The question addressed here is at which pressure the volume per atom of InNi2Sb (Heusler) comes to 16.48 Å³ within 0.05 Å³. Calculations with PBE in SIESTA provide the answer. Runs can be carried out at 0, 2, 4, 6 and 8 GPa, and at no other setting.

At 4 GPa, the initial run gives 15.96 Å³. Physical reasoning fixes the next step. The present value is too low, and pressure lowers the volume per atom, so the search continues with 2 GPa, giving 16.21 Å³. The last two runs, joined by a straight line, point to roughly -0.2 GPa. At 0 GPa, the closest setting that can be used, the result is 16.47 Å³. This value lies within the tolerance of the target, so the search stops here.